Among 11 crystals that contain cadmium, one with a Debye temperature of 143 K, within 8 K, was to be found. Candidates were calculated one at a time with PBE in VASP. From earlier calculations, the following values of mean nearest-neighbour distance are available for the candidates:

| candidate | structure | mean nearest-neighbour distance (Å) |
|---|---|---|
| MgGa4CdO8 | F-43m | 2.032 |
| Cd3HgSe2S2 | Cm | 2.613 |
| MgZnCd2S4 | I-4 | 2.430 |
| Al2CdSe4 | spinel | 2.603 |
| Cs2CdCl2F2 | I4/mmm | 2.521 |
| CdO | wurtzite | 2.227 |
| Li2LaCd | Heusler | 3.121 |
| ZrCdO3 | R32 | 2.141 |
| ZnCd2SeS2 | P3m1 | 2.511 |
| Cs2CdCl4 | I4/mmm | 2.899 |
| Zn2CdHgS4 | P3m1 | 2.433 |

Earlier results for crystals that contain cadmium show that those with a larger mean nearest-neighbour distance mostly have a lower Debye temperature, and this was used to guide the choice of candidates. First, ZnCd2SeS2 was calculated, with a result of 226 K. To bring the result down, Cs2CdCl4 was taken next, as its mean nearest-neighbour distance of 2.899 Å is larger. It gave 146 K. The tolerance is met, so this is the crystal that was being looked for.